The aim is to find, among 10 crystals that contain antimony, a crystal whose density is 4.869 g/cm³ to within 0.100 g/cm³. The density was computed with PET-OMAD-S in UPET, one candidate at a time. The mean atomic mass of every candidate is known in advance and is listed below.

| candidate | structure | mean atomic mass (u) |
|---|---|---|
| GaIn3Sb2As2 | R3m | 100.94 |
| La2ZnAgSb4 | P-4m2 | 117.26 |
| Tl2BiSb | P4/mmm | 184.88 |
| In5Sb4P | R3m | 109.21 |
| In5Sb3As2 | I-4m2 | 108.92 |
| In2BSbAs2 | Imm2 | 85.34 |
| InCdSbS4 | I-4 | 68.18 |
| In4SbP2N | P-4m2 | 82.12 |
| AlGa2SbAs2 | Imm2 | 73.01 |
| Mg4SbNCl2 | I-4m2 | 37.99 |

The choice is guided by earlier results for crystals that contain antimony: those with a higher mean atomic mass mostly also have a higher density. We started with GaIn3Sb2As2, which gives 5.609 g/cm³. This is above the target, so we turned to In2BSbAs2, whose mean atomic mass of 85.34 u is lower. Its result is 5.858 g/cm³. Here the rule of thumb does not hold: In2BSbAs2 moves the result away from the target. Other factors besides the mean atomic mass evidently matter, and the search continues. Since the result is too high, we moved to a lower mean atomic mass and calculated InCdSbS4 (68.18 u), obtaining 4.292 g/cm³. The linear estimate based on the last two results is a mean atomic mass of about 74.50 u. We therefore calculated AlGa2SbAs2, whose mean atomic mass of 73.01 u is the closest among those left, and obtained 4.906 g/cm³. The search is complete: this is the crystal being looked for.